To find the biaxial strain in the (100) plane that brings the strain normal to the plane of W3N8 (Cmmm) to 0.57 % (within 0.06 %), I ran a series of PBE calculations in VASP 6.6.1. Keep in mind that I can only compute at -1, -0.5, +0.5 and +1 %.

At +0.5 % the first calculation gives -0.30 %. The result so far is too low, and a crystal that is stretched in a plane usually gets thinner across it. That points to -0.5 %, and the run there gave 0.27 %.

A linear estimate from the last two runs gives roughly -1.03 %, so the next run was at -1 %, the closest I can do, with 0.54 %. That is within the tolerance, so I stopped there.